Aim: find the biaxial strain in the (001) plane at which CuAsS (Pnma) has a volume per atom of 18.77 Å³, within 0.02 Å³. The runs use PET-OMAD-S in UPET. Runs can only be done at -1, 0, +1 and +2 %. Nothing in between is available.

First run at 0 %: 18.90 Å³. Current result too high. Physically, stretching a crystal usually gives it more volume. That points towards −1 %, which returns 18.76 Å³. Inside the tolerance, so no further runs are needed. Two runs in all. Exactly 18.77 Å³ would fall at about −0.93 %, interpolating between the runs.